The aim is to find, among 10 crystals of space group P6_3/mmc, one whose elastic constant C12 equals 47 GPa within 2 GPa. Candidates are calculated one at a time with optB88-vdW, using CP2K.

Earlier calculations provide the volume per atom of each candidate, listed as follows.

```
candidate,volume per atom (Å³)
MoSe2,21.629
LiTaSe2,18.352
GaP,25.346
BP,16.249
ReTe2,27.814
WS2,18.382
Ge,24.227
Sn,37.541
LiTaTe2,23.200
InSe,31.009
```

The choice of candidates follows a trend from earlier results for crystals of space group P6_3/mmc: a larger volume per atom mostly comes with a lower elastic constant C12.

The first candidate is InSe, with a calculated elastic constant C12 of 20 GPa. To raise the result, we select Ge, with a smaller volume per atom of 24.227 Å³. Its value is 28 GPa. This is below the target, so a crystal with a smaller volume per atom is next: WS2, with 18.382 Å³. It gives 57 GPa. Linear estimation from the last two results points to a volume per atom of about 20.398 Å³. We take MoSe2, whose volume per atom of 21.629 Å³ is the closest available, and obtain 42 GPa. The search ended without a match. The results so far and the rule that guided the search place the wanted crystal at a volume per atom between 18.382 Å³ and 21.629 Å³, but none of the untried candidates falls in that range. The closest value came from MoSe2, at 42 GPa.